Locating a chosen formation energy among crystals that contain iridium

The task is to find, among 12 crystals that contain iridium, one whose formation energy is −1.7836 eV/atom within 0.0800 eV/atom. Candidates are calculated one by one with r2SCAN, using the unnamed code.

Already available for all candidates is the mean atomic mass, listed in the following table.

```
candidate            mean atomic mass (u)
PtRhIr2 (I4/mmm)                   170.61
TiIr2W (P4/mmm)                    154.04
AlIrO4 (I4_1md)                     47.20
V7Ir (I4/mmm)                       68.60
Al3NiIrRu (P4mm)                    72.15
CuIr (Pmmn)                        127.88
PdIr3Si3Ge (Pm)                    105.00
Al2CoIr (Heusler)                   76.28
Ir2W (Cmcm)                        189.43
TiIr2WO8 (Immm)                     62.01
NiPd2IrGe2 (P2_1/m)                101.50
IrRu2 (Immm)                       131.45
```

Previous results for crystals that contain iridium indicate that a higher mean atomic mass mostly comes with a higher formation energy. Candidates are chosen with this in mind.

A first calculation, for TiIr2W, yields a formation energy of −0.5696 eV/atom. Above the target as it is, this result calls for a crystal with a lower mean atomic mass. The choice falls on V7Ir, with 68.60 u, which gives −0.3120 eV/atom. Contrary to the rule of thumb, V7Ir lies further from the target than the previous candidate. The mean atomic mass alone does not decide the outcome, and the search goes on. Being too high, the value points to a lower mean atomic mass. Accordingly, AlIrO4 (47.20 u) is calculated next, giving −1.8779 eV/atom. A linear estimate from the two latest results places the target near a mean atomic mass of 48.49 u. Among the remaining candidates, TiIr2WO8 (62.01 u) is closest, and its result is −1.8357 eV/atom. Since this falls within the tolerance, the search is complete and this crystal is the answer.